The question is at which biaxial strain in the (0001) plane the density of Ti2Nb3VN6 (P3m1) reaches 7.195 g/cm³, within 0.010 g/cm³. This can be answered with calculations using PBEsol in VASP. The set of settings is fixed at 0, +1, +2 and +3 %, and runs outside that set are not possible.

The first calculation is at 0 % and yields 7.221 g/cm³. So far the result is too high, and because stretching a crystal usually lowers its density, the search moves to +2 %. That run gives 7.087 g/cm³. Going between 0 % and +2 %, where the target must lie, the run at +1 % gives 7.151 g/cm³. The search ends without a match. Settings 0 % and +1 % are neighbours, and their results bracket 7.195 g/cm³, yet both fall outside the tolerance. Of the two, 0 % comes closest at 7.221 g/cm³. Interpolating linearly between them puts the target at roughly +0.4 %.

Below is a summary of the runs discussed so far, listed in the order they were done.

| strain (%) | density (g/cm³) |
|---|---|
| 0 | 7.221 |
| 2 | 7.087 |
| 1 | 7.151 |